### Si (diamond): finding the right strain along [001] under uniaxial stress for a target uniaxial stress

At which strain along [001] under uniaxial stress does the uniaxial stress of Si (diamond) come to -1.85 GPa, give or take 0.40 GPa? We answer this with PET-OMat-S runs in UPET 0.3.1. The available settings are limited to -3, -1.5, +1.5 and +3 %, and the answer must be sought among these.

The first run, at -3 %, gives -3.45 GPa. With the value too low and knowing that more stretching needs more tensile stress, we step over to +1.5 %. That run gives 1.86 GPa. The linear estimate says about -1.6 %. We ran the nearest available setting, -1.5 %, and got -1.71 GPa. Good enough. At -1.5 % the result is -1.71 GPa, so we stop here after three runs.